Finding the thickness of a film with (010) faces that gives MgCd2Te2Se (Cm) the wanted mean nearest-neighbour distance

To find out at which thickness of a film with (010) faces the mean nearest-neighbour distance of MgCd2Te2Se (Cm) equals 2.6139 Å within 0.0010 Å, a series of PET-OMAD-S runs was made in UPET 0.3.1. Runs exist for 4.5, 6.7, 9 and 11.2 Å and for no other settings.

Starting at 6.7 Å, we get 2.6363 Å.
Too high so far. To see which way the value moves, we add a run at 9 Å, which gives 2.6381 Å.
The last step went the wrong way, so the next run is on the other side, at 4.5 Å. It gives 2.6135 Å.
It is within the tolerance, so the search is done after three runs.